### Search among films with (11-20) faces for a target electron affinity

Among 11 films with (11-20) faces, one with an electron affinity of 2.432 eV within 0.080 eV is searched for. Each candidate is calculated in turn with PBE using VASP. From previous calculations, the band gap is available for each candidate. These values are given below.

| candidate | crystal structure | film | band gap (eV) |
|---|---|---|---|
| AlGa2N3(11-20) | P3m1 | 9.5 Å | 1.7 |
| MgCdSe2(11-20) | P3m1 | 8.6 Å | 2.0 |
| Ga2InAs2P(11-20) | P3m1 | 6.2 Å | 0.5 |
| Na3I2Cl(11-20) | P-3m1 | 6.6 Å | 3.1 |
| Al4SiC2(11-20) | R-3m | 3.6 Å | 0.7 |
| ZnCdTe2(11-20) | P3m1 | 4.5 Å | 2.4 |
| ZnAlInS4(11-20) | R3m | 9.9 Å | 1.3 |
| SnPbTe2(11-20) | R-3m | 4.6 Å | 0.9 |
| LiAlO2(11-20) | R-3m | 9.8 Å | 3.5 |
| In2SbAs(11-20) | P3m1 | 9.0 Å | 0.9 |
| SiGe3(11-20) | P3m1 | 12.0 Å, H-capped | 0.9 |

Earlier results for films with (11-20) faces show that those with a larger band gap mostly have a smaller electron affinity. This is used to guide the choice of candidates. The first candidate is In2SbAs(11-20), with an electron affinity of 4.022 eV. This is too high, so a crystal with a larger band gap is taken next: Na3I2Cl(11-20), with 3.1 eV. It gives 2.471 eV. This matches 2.432 eV within the tolerance, so the search is concluded with this crystal.